This section identifies which of 16 crystals that contain hafnium has an elastic constant C11 of 114.03 GPa, within 6.00 GPa. We calculated candidates one by one with PBE+D3(BJ) in VASP 6.6.1. Earlier calculations provide the formation energy for all candidates. The table lists them.

| candidate | formation energy (eV/atom) |
|---|---|
| HfTaSe4 (P-6m2) | -0.9596 |
| HfTeS (P6_3mc) | -1.0880 |
| Zr3HfP4I4 (P3m1) | -0.9396 |
| ZrHf3P4I4 (P3m1) | -0.9184 |
| HfPI (P3m1) | -0.9083 |
| HfO2 (CdI2 type) | -3.3590 |
| HfSiSe (P4/nmm) | -1.0976 |
| ZrHfS4 (P-3m1) | -1.6792 |
| Hf3Se2S4 (P-3m1) | -1.5749 |
| ZrHfI2N2 (R3m) | -1.6368 |
| HfCdBr6 (R3) | -1.4231 |
| Hf3Se5S (P3m1) | -1.3950 |
| HfSn3Se6S2 (P3m1) | -0.6624 |
| Zr2HfSeS5 (P3m1) | -1.6176 |
| HfTiS4 (P-3m1) | -1.5287 |
| ZrHfSe4 (P-3m1) | -1.3401 |

Earlier results for crystals that contain hafnium show that those with a higher formation energy mostly have a lower elastic constant C11. We used this to guide the choice. ZrHfI2N2 was calculated first. It gives 168.45 GPa. The result exceeds the target. HfSiSe, with its higher formation energy of -1.0976 eV/atom, gives 238.48 GPa. The result for HfSiSe runs against the expected trend. So the formation energy does not fully determine the outcome. To lower the result, we chose HfSn3Se6S2, whose formation energy is higher (-0.6624 eV/atom). This gives 113.48 GPa. Its value matches 114.03 GPa within the tolerance, so this crystal is the one we looked for.